The aim is to find the shear strain between [001] and [100] at which VBiN2F2 (Cmmm) has a mean nearest-neighbour distance of 1.9992 Å, within 0.0007 Å. The mean nearest-neighbour distance is calculated with PBE in VASP. Calculations are available only at 0, +2.25, +4.5 and +6.75 %.

At 0 %, the first run yields 2.0014 Å.

The value from the first run, at the end of the range, is too high. The search therefore continues on the one remaining side with +4.5 %, which yields 1.9948 Å.

The last two runs, joined by a straight line, point to about +1.5 %. At +2.25 %, the nearest available setting, the result is 1.9979 Å.

None of the available settings gives a result within the tolerance. The target 1.9992 Å lies between the results of the neighbours 0 % and +2.25 %. The closer one is +2.25 %, at 1.9979 Å. A linear estimate places the target at about +1.4 %.